Picking a candidate from crystals of two elements with a given band gap

To find which of 11 crystals of two elements has a band gap of 5.21 eV within 0.20 eV, I calculated the band gap for one candidate at a time with G0W0@PBEsol in VASP 6.6.1. The crystal structures were relaxed beforehand with rVV10, not with the method used for these values. The table below gives the known mean atomic mass of each candidate.

```
candidate  structure  mean atomic mass (u)
GeS             Cmcm                 52.34
MoTe2            R3m                117.05
GeSe        wurtzite                 75.80
MoS2             R3m                 53.36
GeSe            Pnma                 75.80
MoSe2       P6_3/mmc                 84.63
MgO           P4/mmm                 20.15
BN             P-6m2                 12.41
GaSe             R3m                 74.35
PbO           P4/nmm                111.60
GeS             Pnma                 52.34
```

A rule of thumb from earlier work on crystals of two elements: where the mean atomic mass is higher, the band gap is mostly smaller. This guides the choice here. The first candidate is MoS2, and its band gap comes out at 1.33 eV. The result is below the target, so I moved to a crystal with a lower mean atomic mass, namely BN (P-6m2) (12.41 u). That gives 5.92 eV. Drawing a straight line through the last two points, the target sits near a mean atomic mass of 18.74 u. The closest remaining crystal is MgO, at 20.15 u, which gives 3.77 eV. So the search ends without a hit. Going by the results so far and the rule that guided the search, the crystal we want should have a mean atomic mass between 12.41 u and 20.15 u, but none of the candidates left untried falls in that window. The closest we got was BN (P-6m2)'s, at 5.92 eV, after three runs.